Using PET-OMat-S in UPET 0.3.1, we search for the share of P replaced by N that brings the lattice parameter a of TaNbP2 (C2) to 4.189 Å, accepting any result within 0.020 Å. The calculations can be done at 0, 33.3, 66.7, 83.3 and 100 % and at no other settings.

A first run at 83.3 % yields 4.241 Å. This is too high. A single run says nothing about which way the value moves, so we tried 66.7 % as well and got 4.333 Å. From a linear estimate through the last two points, the target lies near 93 %. We ran the closest available setting, 100 %, and obtained 4.132 Å. The search ends without a match. The target, 4.189 Å, falls between the results for the neighbouring settings 83.3 % and 100 %, and both lie outside the tolerance. We report 83.3 %, with 4.241 Å, as the closest. A linear interpolation suggests the target would be reached at about 91 %.